## Using the biaxial strain in the (010) plane to reach a given mean nearest-neighbour distance for Mg3Te2Se (Imm2)

For Mg3Te2Se (Imm2), which biaxial strain in the (010) plane gives a mean nearest-neighbour distance of 2.662 Å, to within 0.001 Å? Calculations with PBEsol, run in VASP, will tell us. The runs are restricted to 0, +0.75, +1.5 and +2.25 %, and no other settings can be used.

A first run at 0 % yields 2.648 Å. The current value is too low, and stretching a crystal usually moves its atoms apart. This points towards +1.5 %, where the result is 2.662 Å. As this falls within the tolerance, we stop the search, having made two runs in total.